## Picking a crystal by its band gap from crystals of space group R3

Among 13 crystals of space group R3, which reaches a band gap of 1.6 eV to within 0.2 eV? VASP calculations with r2SCAN, one candidate at a time, will tell. The calculations use structures relaxed previously with PBE.

The candidates and their known mean atomic mass:

| candidate | mean atomic mass (u) |
|---|---|
| BaHfMn2O6 | 52.2 |
| Y3GaO6 | 43.2 |
| LaScAlBiO6 | 51.6 |
| GaBi3O6 | 79.3 |
| ZnCuSn2O6 | 46.2 |
| Sc3AlO6 | 25.8 |
| Cr2InBiO6 | 52.4 |
| YSc2AlO6 | 30.2 |
| Al3In3WO12 | 42.2 |
| Si3Ge3N8 | 29.6 |
| KNaSb2O6 | 40.2 |
| Ge3Sn3N8 | 49.0 |
| GaFeBi2O6 | 64.0 |

The mean atomic mass serves as a guide here, since earlier results for crystals of space group R3 show that a higher mean atomic mass mostly comes with a smaller band gap. The calculation for YSc2AlO6, the first candidate, yields 4.9 eV. Since that is too high, GaFeBi2O6, with a higher mean atomic mass of 64.0 u, is next. Result: 1.7 eV. It meets the target 1.6 eV, and the search ends with this crystal.